Among 11 crystals that contain sulfur, one is wanted with a shear modulus of 25.0 GPa, give or take 0.7 GPa. The shear modulus comes from PET-OMat-S+D3(BJ) calculations in UPET 0.3.1, run for one candidate at a time.

Earlier calculations already give the formation energy for every candidate, as listed here.

```
candidate    structure  formation energy (eV/atom)
GeSnSe2S2           Pm                       -0.32
ZrHf2Se2S4        P3m1                       -1.58
Cd8TeSe6S        F-43m                       -0.53
In4Se3S             Cm                       -0.52
ZnHg2S3          I-4m2                       -0.40
Hg2SeS          P2_1/m                       -0.16
LiGa2AgS4        I-42m                       -0.84
HfSeS             P3m1                       -1.52
H2C9S2Br2N2        P-1                        0.08
Hf3Se5S           P31m                       -1.40
Cd4Te3S           Pmm2                       -0.42
```

In earlier results for crystals that contain sulfur, the ones with a higher formation energy mostly had a lower shear modulus. This serves as a guide for the search. The first candidate is GeSnSe2S2, and its shear modulus comes out as 18.0 GPa. Since the result is below the target, a crystal with a lower formation energy comes next. LiGa2AgS4, at -0.84 eV/atom, gives 22.6 GPa. Too low. Moving to a lower formation energy, the next choice is Hf3Se5S (-1.40 eV/atom), which yields 28.4 GPa. Here the search comes to an end. Going by the rule that guided it and the results in hand, the crystal being sought would have a formation energy between -1.40 eV/atom and -0.84 eV/atom. None of the candidates still untried falls there. For reference, the closest result was 22.6 GPa, obtained for LiGa2AgS4.